**Screening crystals with the wurtzite structure by minimum direct gap**

Among 9 crystals with the wurtzite structure, we look for a minimum direct gap of 3.374 eV within 0.200 eV, computing each candidate with LAK in VASP 6.6.1. We first relax all structures with PBE and then run the calculations on them. The mean atomic mass is already known for every candidate. The table lists it:

```
candidate  mean atomic mass (u)
AlP                        29.0
ZnO                        40.7
ZnS                        48.7
GaN                        41.9
SiC                        20.0
SiGe                       50.4
AlN                        20.5
SiSn                       73.4
BP                         20.9
```

Among crystals with the wurtzite structure, a higher mean atomic mass has mostly gone together with a smaller minimum direct gap in earlier results, and the search makes use of this. The first candidate is SiSn, and its minimum direct gap comes out as 0.776 eV. Too low. Next comes GaN, with a lower mean atomic mass of 41.9 u. We obtain 2.505 eV. A linear estimate from the last two results places the target near a mean atomic mass of 26.1 u. We take AlP, the closest remaining candidate at 29.0 u, and obtain 3.240 eV. With its value inside the tolerance around the target of 3.374 eV, this crystal completes the search after three runs.